Finding the biaxial strain in the (001) plane that gives Mo5Si3 (I4/mcm) a chosen volume per atom

The aim is to find the biaxial strain in the (001) plane at which the volume per atom of Mo5Si3 (I4/mcm) reaches 14.32 Å³, within 0.01 Å³. Calculations with PBE in GPAW answer this. Only the settings -0.5, 0, +0.5 and +1 % are accessible in the calculations.

The first run, at 0 %, gives 14.41 Å³.

It is known that stretching a crystal usually gives it more volume. With the current value too high, this fixes the side on which the next setting lies. The run at -0.5 % gave 14.32 Å³. The result meets the target of 14.32 Å³ within the tolerance. No further run is needed, and the search ends after two runs.